The aim was to find the biaxial strain in the (0001) plane that brings the density of CoPtSeO (R3m) to 10.89 g/cm³, within a tolerance of 0.02 g/cm³, on the basis of PBEsol calculations carried out in Quantum ESPRESSO. Runs can be carried out only at -0.8, 0, +0.8 and +1.6 %, with no intermediate settings.

The first run, at 0 %, gives 10.76 g/cm³. It is known that stretching a crystal usually lowers its density. As the value reached so far is too low, the search moves to the side this points to, where -0.8 % gives 10.89 g/cm³. Since this is within the tolerance, the search is complete after two runs.